At which strain along [001] under uniaxial stress does VCuO4 (Imma) reach a volume per atom of 11.108 Å³, within 0.010 Å³? We settle this with r2SCAN calculations done in VASP. The available settings are 0, +1, +2 and +3 %, and any answer must come from this list.

Our first calculation was done at +1 %. It gives 10.904 Å³. Our current value was too low. Physics helps here: stretching a crystal usually gives it more volume. That fixes the side of the next setting, +3 %, and the run there gave 11.103 Å³. This result is inside the tolerance, so the search is complete.